Here we look for a crystal among 9 crystals of space group P2_1/c with a volume per atom of 13.037 Å³, within 0.500 Å³, calculating the volume per atom with SevenNet-l3i5 in SevenNet candidate by candidate.

Each candidate's mean atomic mass is already available, as listed here.

| candidate | mean atomic mass (u) |
|---|---|
| CoAgBi4 | 167.12 |
| LiLa2TaO6 | 56.17 |
| LaLuAl2O6 | 46.38 |
| CoAgAs4 | 77.75 |
| CoAgP4 | 48.45 |
| TiO2 | 26.62 |
| HfTiO4 | 48.39 |
| CoAgSb4 | 108.97 |
| PdPtTe4 | 135.32 |

As a guide, earlier results show that crystals of space group P2_1/c with a higher mean atomic mass mostly have a larger volume per atom. The first crystal calculated is CoAgAs4. Its volume per atom is 18.347 Å³. Too high. Moving to a lower mean atomic mass, the next choice is LaLuAl2O6 (46.38 u), which yields 12.963 Å³. This is the crystal that was being looked for, so the search ends here.